## Matching a set surface energy within a group of films that contain silver

A surface energy of 1.43 J/m², within 0.01 J/m², is sought among 13 films that contain silver. Candidates are calculated one after another with EAM in LAMMPS. Earlier calculations provide the mean nearest-neighbour distance of all candidates. They are collected in the table below.

```
candidate       crystal structure    film  mean nearest-neighbour distance (Å)
AgAu3(010)                   C2/m   7.2 Å                                2.731
AlAg3(100)                   Pmmn   9.2 Å                                2.832
CuAg(11-20)                  P3m1   5.5 Å                                2.562
Ag3Pd(111)             Cu3Au type  11.8 Å                                2.799
Al4Ag3(100)                  C2/m  11.4 Å                                2.820
Ag3Pt(111)             Cu3Au type   4.6 Å                                2.684
Cu2Ag(11-20)                P-3m1   4.0 Å                                2.532
AgAu5(100)                   C2/m  21.5 Å                                2.833
Mg2Ag5(001)                  C2/m  19.8 Å                                2.867
AgPb(110)               CsCl type  10.3 Å                                3.025
Al5Ag(100)                   C2/m  14.1 Å                                2.828
AgAu2Pd(11-20)              P-6m2   5.8 Å                                2.698
Ag3Au(001)                   Pmmn  14.9 Å                                2.827
```

Among films that contain silver, a larger mean nearest-neighbour distance mostly goes with a lower surface energy, according to earlier results. The search made use of this.

CuAg(11-20) is calculated first. Its surface energy comes out as 1.11 J/m². This is too low. A crystal with a smaller mean nearest-neighbour distance is next. This is Cu2Ag(11-20), with a mean nearest-neighbour distance of 2.532 Å. It gives 1.43 J/m². The crystal meets the condition. The search took two runs.